The search covers 15 crystals of four elements. Target: a basal-plane lattice thermal conductivity at 300 K of 75 W/(m K), within 4 W/(m K). Each candidate is calculated in turn, with PBEsol in VASP 6.6.1. Known values of the transverse speed of sound, from earlier calculations, are as follows:

```
candidate           transverse speed of sound (km/s)
Mg2ZnCdO4 (R-3m)                               3.620
Mg2BeCd2Te5 (R3m)                              1.699
LuScInN3 (I4mm)                                3.862
B3SbAsP (P3m1)                                 4.770
SrSnB2O6 (R-3)                                 3.328
Cu2HgGeTe4 (I-42m)                             1.771
Al2GaInN4 (P-42m)                              4.236
Sc2AlInN4 (R-3m)                               4.736
MgSnB2O6 (R-3)                                 4.330
YSc2InN4 (R-3m)                                4.509
Al2GaBN4 (I-4)                                 5.853
Ba2ZrTiO6 (P4mm)                               3.897
Zr2SiGeO8 (I-4)                                4.130
Ga3SbAsP (P3m1)                                2.698
KLiZnTe2 (I-4m2)                               1.593
```

Among crystals of four elements, a higher transverse speed of sound mostly goes with a higher basal-plane lattice thermal conductivity at 300 K. Earlier results show this. The choice of candidate follows it.

The first candidate is Sc2AlInN4. Its basal-plane lattice thermal conductivity at 300 K comes out at 11 W/(m K).

That is too low. The next candidate has a higher transverse speed of sound: Al2GaBN4, at 5.853 km/s. It gives 73 W/(m K).

This crystal fits the requirement. No further candidates are needed.